The question here is at which strain along [1-100] under uniaxial stress the transverse strain of SiGe (P3m1) reaches 0.198 %, within 0.020 %, and we answer it with LDA calculations in VASP. Now, runs can be done at -1, -0.5, +0.5 and +1 %, but not at any other setting.

We start at -0.5 %, which gives 0.098 %. What we have so far is too low. Physics helps here: a crystal that is stretched in one direction usually shrinks across it. Following that, the next setting is -1 %, and it gives 0.194 %. This lands close enough to 0.198 %, so we are done after two runs.